The question for ScAg (CsCl type) is at which thickness of a film with (110) faces its work function reaches 3.655 eV, within 0.001 eV. We answer it with PBEsol calculations in VASP 6.6.1. Runs exist for 7.2, 9.6, 12 and 14.4 Å and for no other settings, so the question has to be answered on this grid.

We start at 7.2 Å and obtain 3.593 eV.

Since the first run, made at the end of the range, gave a value that was too low, every setting that could raise it lies on the same side. We take 9.6 Å next and find 3.655 eV. With this value inside the tolerance, the search is complete after two runs.